For BaZrO3 (cubic perovskite), the task is to locate the share of O replaced by P that gives a distance to the site's neighbours of 2.53 Å, with a tolerance of 0.02 Å. The runs are done with MACE-MPA-0 in MACE. Runs exist for 0, 4.17, 8.33 and 16.67 % and for no other settings, so the question has to be answered on this grid.

Our first run is at 4.17 %. It gives 2.40 Å. The result is too low, but from one point we cannot yet see the direction. A second run at 8.33 % gives 2.48 Å. We continue in the same direction to 16.67 %, since the last step did not go far enough, and obtain 2.54 Å. This result is close enough to the target of 2.53 Å, and the search stops after three runs. By interpolation between the runs, exactly 2.53 Å corresponds to about 15.28 %.